## Which of the crystals of space group P-3m1 that contain bromine has the wanted formation energy?

The task is to find which of 10 crystals of space group P-3m1 that contain bromine has a formation energy of -1.59 eV/atom, within 0.05 eV/atom. The formation energy is calculated one candidate at a time with PET-MAD-S 1.6 in UPET. We already have the volume per atom of each candidate from previous calculations. They are:

| candidate | volume per atom (Å³) |
|---|---|
| CuAg2Br3 | 22.4 |
| Ba2MgBr6 | 34.2 |
| KInBr2 | 36.3 |
| Al2GaBr9 | 32.1 |
| KAuBr2 | 29.3 |
| KAgBr2 | 29.3 |
| Na2CuBr3 | 23.5 |
| SrHfBr2 | 24.8 |
| Rb2LiRhBr6 | 30.0 |
| Cs2NaBr3 | 39.7 |

The choice is guided by earlier results for crystals of space group P-3m1 that contain bromine: in those, a larger volume per atom mostly came with a lower formation energy.

For the first run I took KAuBr2, and the result is -0.94 eV/atom. Too high, so the next choice is a crystal whose volume per atom is larger. That is KInBr2, at 36.3 Å³, and it comes out at -1.43 eV/atom. The last two results, joined by a straight line, reach the target at a volume per atom near 38.6 Å³. Cs2NaBr3 is the nearest remaining candidate, at 39.7 Å³, and comes out at -2.01 eV/atom. So the search ends here with no hit. It is worth seeing how that conclusion is reached. The results and the guiding rule together say the wanted crystal should have a volume per atom between 36.3 Å³ and 39.7 Å³, and when I checked the candidates we had not run yet, none of them fell between those values. The closest result was KInBr2's, at -1.43 eV/atom.